The question is at which biaxial strain in its plane the mean nearest-neighbour distance of MoTe2 (single layer) reaches 2.7411 Å, within 0.0020 Å. This is answered by calculations with r2SCAN in the unnamed code. Only a fixed set of settings can be used for the runs, namely 0, +1.5, +3 and +6 %.

A first calculation was made at 0 %, giving 2.7375 Å.

The value so far is too low. Since stretching a crystal usually moves its atoms apart, the next run uses +1.5 %, which gives 2.7457 Å. The closest result is 2.7375 Å, obtained with 0 %, and it is still outside the tolerance. The target of 2.7411 Å lies between the results for 0 % and +1.5 %, which are neighbouring settings, so no further setting can be tried. Linear interpolation gives about +0.7 % as the point where the target would be reached.